## Tuning the band gap of Si3GeO8 (C2/m) through the biaxial strain in the (001) plane

We now ask at which biaxial strain in the (001) plane the band gap of Si3GeO8 (C2/m) reaches 6.481 eV, to within 0.030 eV, and we answer this with calculations using HSE06@PBE in GPAW. The starting point for these calculations was a set of structures already relaxed with PBEsol. The calculations, however, can be carried out only at -2.4, -1.6, -0.8 and 0 %, so any answer has to come from among these settings.

The search opens with a run at 0 %, which gives 5.918 eV.

The first run was made at one end of the range of settings, and its value came out too low. Only settings on one side of it are left to try, so we turn next to -0.8 %, which gives 6.090 eV.

The straight line through the two most recent runs crosses the target at about -2.62 %. Taking the closest available setting, -2.4 %, we find 6.483 eV.

Since this is within the tolerance of the target, the search ends at this point.